At which share of Si replaced by Ge does the Poisson's ratio of Si (diamond) come to 0.2031, within 0.0010? We answered this with LDA calculations in CP2K 2026.2. Only 0, 12.5, 62.5, 87.5 and 100 % are available as settings for the runs.

A first calculation at 0 % yields 0.2244. An extreme setting was tried first. It gave a value that was too high, which left settings on one side only. The second run, with 12.5 %, gave 0.2216.

A straight line through the last two runs points to about 95 %. The run at 100 %, the nearest setting, gives 0.1987. A straight line through the last two runs reaches the target at about 83 %. The nearest available setting is 87.5 %, which gives 0.2025. The result is close enough to 0.2031, so no further runs were needed.